We seek the biaxial strain in the (001) plane at which KNbO3 (cubic perovskite) has a density of 4.558 g/cm³, within 0.008 g/cm³. The answer comes from PBEsol calculations in ABINIT 10.8.3. Only the settings 0, +0.75, +1.5 and +2.25 % are available for runs.

The search begins at +1.5 %, with a result of 4.610 g/cm³. The current result is too high. Because stretching a crystal usually lowers its density, the search turned to +2.25 %, which gave 4.554 g/cm³.

This is close enough to the target of 4.558 g/cm³. The search stops here. Between the runs, the value should equal 4.558 g/cm³ at about +2.196 %.